The question was which of 8 crystals that contain silicon had a minimum direct gap of 1.56 eV, within 0.09 eV. We calculated the minimum direct gap one candidate at a time, with MS-PBEl in VASP.

We started from earlier results. The table gives the volume per atom for each candidate.

```
candidate	structure	volume per atom (Å³)
Si2N2O	Cmc2_1	12.084
Si3Sn	R3m	23.688
Nb2Co2SiGe	P-4m2	14.825
AgSiBO4	I-4	11.511
Si5Ge7	Pm	21.738
MgSiSe3	R-3	21.481
Si3Ge	R3m	20.868
TiSiO4	I-4m2	10.256
```

We relied on a trend seen in crystals that contain silicon. Where the volume per atom was larger, the minimum direct gap was mostly smaller. The next candidate was picked on that basis.

Si5Ge7 was calculated first. The minimum direct gap was 0.89 eV. The result was below the target. We chose MgSiSe3, whose volume per atom was smaller at 21.481 Å³. It gave 1.53 eV. That was within the tolerance, so this crystal was the one sought. No more crystals were tried.